SiGe5N8 (Cc): the biaxial strain in the (001) plane needed for a wanted band gap

I search for the biaxial strain in the (001) plane that brings the band gap of SiGe5N8 (Cc) to 4.351 eV ± 0.030 eV, calculating with HSE06 in the unnamed code. Structures had been relaxed with PBEsol prior to these runs. The settings I can compute are limited to -2.4, -1.6, -0.8 and 0 %.

Run one, at 0 %: 4.245 eV. My first run used the setting at one end of the range, and its result came out too low. That leaves only settings on one side, so I ran -1.6 % next, which gives 4.553 eV. Drawing a straight line through the last two results puts the target near -0.55 %. At -0.8 %, the nearest setting, I obtain 4.410 eV. I stop here without a hit. The target, 4.351 eV, falls between the results for the adjacent settings -0.8 % and 0 %, and neither result is close enough. I record -0.8 % as the closest, with 4.410 eV, and a linear estimate of about -0.51 % for the point where 4.351 eV would be reached.

For reference, I give the full list of runs in the order in which they were carried out.

| strain (%) | band gap (eV) |
|---|---|
| 0 | 4.245 |
| -1.6 | 4.553 |
| -0.8 | 4.410 |